For MoSeS (P-6m2), the question is which biaxial strain in the (0001) plane gives a minimum direct gap of 1.079 eV, within 0.020 eV. Calculations with LDA, run in GPAW 26.7.0, are used to answer it. The crystal structures were relaxed beforehand with PBE+D3(BJ), a different method from the one used for the values here. For this question, results exist at -2.4, -1.6, -0.8 and 0 % only.

A first calculation at 0 % yields 0.867 eV. Run one used an extreme setting and fell short of the target. With only one direction left to try, -0.8 % came next and gave 0.964 eV. A straight line through the last two runs reaches the target at about -1.75 %. The nearest available setting is -1.6 %, which gives 1.070 eV. This meets the target within the tolerance, and the search stops after three runs.